The task here is to pick out, from 12 crystals of the Cu3Au type, one with a bulk modulus of 97.98 GPa to within 8.00 GPa. The bulk modulus is calculated one crystal after another, using MACE-MPA-0 in MACE 0.3.16.

For each candidate, the mean nearest-neighbour distance from earlier calculations is as follows.

\begin{tabular}{lr}
\hline
candidate & mean nearest-neighbour distance (Å) \\
\hline
SrCa3 & 4.005 \\
Fe3Si & 2.515 \\
NiCu3 & 2.549 \\
Ni3Sn & 2.632 \\
AlNi3 & 2.518 \\
Ag3Pd & 2.900 \\
Li3Hg & 2.925 \\
Co3Ag & 2.614 \\
ZrIr3 & 2.821 \\
TiRh3 & 2.731 \\
Al3Ag & 2.868 \\
MnPd3 & 2.792 \\
\hline
\end{tabular}

For crystals of the Cu3Au type, previous results show the bulk modulus is mostly lower where the mean nearest-neighbour distance is larger. We use this to pick the next candidate. Starting with ZrIr3, the calculated bulk modulus is 272.95 GPa. That's too high, so next is a crystal with a larger mean nearest-neighbour distance: Li3Hg, at 2.925 Å. It gives 27.34 GPa. The last two results, joined by a straight line, point to a mean nearest-neighbour distance of about 2.895 Å. Among the candidates left, Ag3Pd is nearest, with 2.900 Å, and gives 100.24 GPa. This result fits, so this crystal is the answer and the search ends.